The target is a minimum direct gap of 3.6 eV, within 0.1 eV. There are 10 crystals of space group P3m1 to choose from. Candidates are calculated one by one, using PBE in GPAW.

Earlier calculations give the mean nearest-neighbour distance of each candidate. The table lists them.

```
candidate,mean nearest-neighbour distance (Å)
BeSiN2,1.74
Zn3CdTe4,2.69
MgZn5Cd2Te8,2.71
AlB2N3,1.60
AlGa5As6,2.49
ZrHfSnO6,2.20
Zn5CdS6,2.37
Na3Li3Bi2,3.01
AlGaSbP,2.48
Zn6Se5S,2.45
```

Earlier results cover crystals of space group P3m1. In them, the minimum direct gap is mostly smaller where the mean nearest-neighbour distance is larger. This helps decide which candidate to try.

The first candidate is Na3Li3Bi2. Its minimum direct gap comes out at 0.2 eV. Too low. The next candidate needs a smaller mean nearest-neighbour distance. That is ZrHfSnO6, at 2.20 Å. Its result is 3.1 eV. That is too low. So the next crystal should have a smaller mean nearest-neighbour distance. The choice is BeSiN2, with a mean nearest-neighbour distance of 1.74 Å. It gives 3.6 eV. This crystal meets the target of 3.6 eV. The search is complete.